Adjusting the pressure to set the density of Sr2HfTiO6 (P4/mmm)

This search aims to find the pressure at which Sr2HfTiO6 (P4/mmm) attains a density of 6.329 g/cm³, to within 0.020 g/cm³, using MACE-MPA-0 calculations in MACE 0.3.16. Because the runs could be performed only at 0, 2.5, 5 and 10 GPa, the search for the wanted value is restricted to these settings.

The first run, at 0 GPa, gives 6.224 g/cm³. The value so far was too low. Because pressure raises the density, the next run used 2.5 GPa, which gave 6.316 g/cm³. That is close enough to the target of 6.329 g/cm³, and the search is complete after two runs.